**Minimum direct gap of ZnGa2CdCu2S6 (P1) as a function of biaxial strain in the (001) plane**

For ZnGa2CdCu2S6 (P1), which biaxial strain in the (001) plane gives a minimum direct gap of 1.37 eV, within 0.01 eV? Each run is an evGW0@PBEsol calculation in VASP 6.6.1. The geometries come from an earlier relaxation with HSE06. Only the following settings are available: -2.4, -1.2, 0 and +2.4 %.

Start at -1.2 %. Result: 1.35 eV. This is too low. One run does not show the direction. A second run at +2.4 % gives 1.13 eV. Reverse the direction. The run at -2.4 % gives 1.37 eV. The result is close enough to the target 1.37 eV. No further run is needed.